## Search among sheets that contain fluorine for a set minimum direct gap

Search among 8 sheets that contain fluorine for a minimum direct gap of 3.3 eV, tolerance 0.1 eV. Method: rev-vdW-DF2 in Quantum ESPRESSO, one candidate per run. From earlier calculations, the mean nearest-neighbour distance of every candidate is known. It is listed below.

```
candidate	form	mean nearest-neighbour distance (Å)
BaSn2PbF8	single layer	2.23
TlGeF3	single layer	2.07
PbBrF	2 layers	2.76
WO2F2	3 layers	1.82
ZrSnF6	2 layers	2.09
SrBiS2F	single layer	2.56
BaSnF4	single layer	2.34
TlF	2 layers	2.46
```

In earlier results for sheets that contain fluorine, mean nearest-neighbour distance and minimum direct gap mostly move in opposite directions. A larger mean nearest-neighbour distance points to a smaller minimum direct gap. The next candidate is picked on that basis. First candidate: ZrSnF6. Its minimum direct gap is 4.1 eV. Above target. Next candidate: BaSn2PbF8, whose mean nearest-neighbour distance is larger at 2.23 Å. Result: 4.3 eV. The run on BaSn2PbF8 did not follow the mean nearest-neighbour distance trend. The result moved away from the target. The search goes on. As the result exceeds the target, the next candidate should have a larger mean nearest-neighbour distance. TlF, with 2.46 Å, yields 3.3 eV. The target was 3.3 eV. This crystal meets it, so the search stops.